### Finding the biaxial strain in the (0001) plane that gives GaSe (P6_3/mmc) the wanted density

Here we search for the biaxial strain in the (0001) plane at which the density of GaSe (P6_3/mmc) equals 4.886 g/cm³ to within 0.009 g/cm³, using PET-MAD-S 1.6+D3(BJ) in UPET. The workflow supports runs at 0, +0.8, +1.6 and +2.4 % and at no other settings.

The starting point is 0 %, with a result of 5.057 g/cm³. With the value too high at this point, the physics helps: stretching a crystal usually lowers its density. Following that, the next setting is +1.6 %, which gave 4.937 g/cm³.

The linear estimate from the last two runs is about +2.28 %. The nearest setting we can use is +2.4 %, and it gives 4.882 g/cm³. This is close enough to the target of 4.886 g/cm³, and the search ends after three runs.